### Locating the pressure that yields a desired density for NiIrRu2 (P2/m)

This section locates the pressure at which the calculated density of NiIrRu2 (P2/m) equals 14.054 g/cm³, within 0.040 g/cm³. All runs use PBE in GPAW. Only the settings 0, 5, 10 and 20 GPa are admissible for the calculations.

We start at 10 GPa and obtain 14.534 g/cm³. 5 GPa is chosen next because the value is too high and pressure raises the density. This run gives 14.310 g/cm³.

Linear estimation from the two latest runs gives about −0.7 GPa. The nearest available setting is 0 GPa, which returns 14.072 g/cm³. No further adjustment is required, as this result meets the tolerance.